Reaching a set minimum direct gap in MgZn2CdO4 (P3m1) by adjusting the biaxial strain in the (0001) plane

Which biaxial strain in the (0001) plane brings the minimum direct gap of MgZn2CdO4 (P3m1) to 0.440 eV, give or take 0.006 eV? The answer comes from r2SCAN calculations in VASP 6.6.1. No values are stored for settings other than 0, +0.75, +1.5 and +2.25 %.

The first run, at 0 %, gives 0.320 eV. A first run at the edge of the range gave a value that was too low. Because settings remain on one side only, +0.75 % is tried next. It gives 0.361 eV. A straight line through the last two runs reaches the target at about +2.20 %. The nearest available setting is +2.25 %, which gives 0.442 eV. Since this lies within the tolerance of the target, no further runs are needed.

Each run mentioned so far is given below, in order of execution.

<table>
<tr><th>strain (%)</th><th>minimum direct gap (eV)</th></tr>
<tr><td>0</td><td>0.320</td></tr>
<tr><td>0.75</td><td>0.361</td></tr>
<tr><td>2.25</td><td>0.442</td></tr>
</table>